Finding the biaxial strain in the (0001) plane that gives MgZn2S3 (P3m1) the mean nearest-neighbour distance I want

The aim is to locate the biaxial strain in the (0001) plane for which the mean nearest-neighbour distance of MgZn2S3 (P3m1) comes to 2.335 Å within 0.001 Å, using PET-OMAD-S+D3(BJ) in UPET 0.3.1. Keep in mind that the available settings are limited to 0, +1, +2 and +3 %.

A first calculation at 0 % comes out at 2.316 Å. Because stretching a crystal usually moves its atoms apart, a result that is too low points toward +2 %. Running that setting gives 2.329 Å. Following a linear estimate based on the last two runs, the target lies near +2.9 %. The nearest available choice, +3 %, gives 2.335 Å. The result is within the tolerance, which ends the search after three runs.